### Search among crystals of space group P4/mmm for a wanted formation energy

Among 12 crystals of space group P4/mmm, we looked for a crystal with a formation energy of −2.13 eV/atom, within 0.10 eV/atom. Each candidate was calculated separately with SevenNet-0 in SevenNet.

Earlier calculations had given the mean nearest-neighbour distance for every candidate. The values were as follows.

| candidate | mean nearest-neighbour distance (Å) |
|---|---|
| LuAlBi2O6 | 2.11 |
| LiHf2AlO6 | 2.17 |
| TiSnPb2O6 | 2.16 |
| In2SbP | 2.92 |
| Ca2TaAlO6 | 2.06 |
| ZrNbPb2O6 | 2.23 |
| Sr2TaSbO6 | 2.22 |
| Fe3Ni2 | 2.51 |
| NiPt2Ru | 2.70 |
| TiTaN2 | 2.17 |
| CsLaSn2O6 | 2.24 |
| TiTaC2 | 2.20 |

Among crystals of space group P4/mmm, earlier results indicated that the formation energy was mostly higher where the mean nearest-neighbour distance was larger. The search was guided by this.

We started with Sr2TaSbO6, which gave −2.45 eV/atom. The result was below the target, and we moved to a larger mean nearest-neighbour distance with CsLaSn2O6 (2.24 Å), which gave −2.05 eV/atom. That result matched −2.13 eV/atom within the tolerance, so the search stopped after two runs.